**A worked example: strain along [100] under uniaxial stress and the volume per atom of Zr2HfNbO8 (P-4m2)**

Here we search for one setting. What strain along [100] under uniaxial stress brings the volume per atom of Zr2HfNbO8 (P-4m2) to 10.95 Å³? We accept any result within 0.01 Å³. The runs use SIESTA with PBEsol. Runs are possible at 0, +1, +2 and +3 %, and at no other setting.

The first run is at +3 %. It gives 11.00 Å³.

Physics tells us that stretching a crystal usually gives it more volume. The value is too high, so we step to +2 %. The result is 10.95 Å³.

That meets the tolerance. No further runs are needed.